Candidates: 10 crystals that contain silicon. Wanted: a Debye temperature of 377.2 K, allowing 9.0 K. Each is calculated in turn with PBEsol in GPAW.

Previously calculated volume per atom per candidate:

\begin{tabular}{lrr}
\hline
candidate & structure & volume per atom (Å³) \\
\hline
Si11Sn & P-4m2 & 21.1 \\
Si3Ge2C & Cmc2\_1 & 16.8 \\
Si2GeSnO8 & Immm & 9.3 \\
Ba2SrSi6 & P-3m1 & 24.0 \\
SiGePb & C2/m & 26.8 \\
WMoSiGe3 & Amm2 & 14.5 \\
HfSiC2 & P6\_3mc & 13.1 \\
Cd2SiGeP4 & I-4 & 21.5 \\
ZnRu2Si & P4/mmm & 12.8 \\
SiGe7 & P-43m & 22.6 \\
\hline
\end{tabular}

Guide for the search: among crystals that contain silicon, the volume per atom and the Debye temperature have mostly moved in opposite directions in earlier results, a larger volume per atom going with a lower Debye temperature. Run 1: Ba2SrSi6, with a Debye temperature of 350.2 K. Result below target. Next candidate SiGe7, whose volume per atom of 22.6 Å³ is smaller. It gives 372.7 K. Match found: this is the crystal that was looked for. Search closed.